We ask at which biaxial strain in the (001) plane the density of AlNi2Cu3 (Pm) reaches 7.305 g/cm³, within 0.030 g/cm³, and answer with EAM calculations in LAMMPS 22 Jul 2025. Runs are available at -2.4, -1.2, 0, +1.2 and +2.4 % and at no other setting.

The search begins at 0 %, which gives 7.566 g/cm³. With the value too high, the study turns to the side that the physics favours, because stretching a crystal usually lowers its density. It runs +1.2 % and obtains 7.433 g/cm³. The linear estimate from the last two runs points to about +2.4 %, so we run at +2.4 %, the closest available setting. It yields 7.313 g/cm³. This is within the tolerance, so the search ends.